**A search by formation energy among crystals that contain tantalum**

The task: among 11 crystals that contain tantalum, find a crystal with a formation energy of -0.75 eV/atom, within 0.10 eV/atom. Quantum ESPRESSO 7.5 with PBEsol calculates one candidate after another. We start from the mean atomic mass of each candidate, which the table gives:

| candidate | mean atomic mass (u) |
|---|---|
| Ba3LaTa3O12 (R3m) | 68 |
| ZrTaSi2 (P2_1/m) | 82 |
| TaMoN2 (P-3m1) | 76 |
| NaLiTa2O6 (P4/mmm) | 49 |
| Ta2CuRu (P4mm) | 132 |
| TaBO4 (I4_1/amd) | 43 |
| ScTaO4 (C2/m) | 48 |
| Ta2ZnCd3N6 (C2/m) | 71 |
| LaTaGe2O6 (C2/m) | 56 |
| ZrTaRuN3 (P-6) | 69 |
| Ta2Mo5 (I4/mmm) | 120 |

To choose among the candidates, the search uses what earlier results show for crystals that contain tantalum, namely that a higher mean atomic mass mostly comes with a higher formation energy. The search starts with Ba3LaTa3O12, whose formation energy comes out as -3.14 eV/atom. Too low, so we pick a crystal with a higher mean atomic mass, namely Ta2Mo5 at 120 u. It yields -0.15 eV/atom. A lower mean atomic mass should bring the value down, so we try ZrTaSi2 (82 u) and find -0.74 eV/atom. So the search ends here, with the crystal it looks for.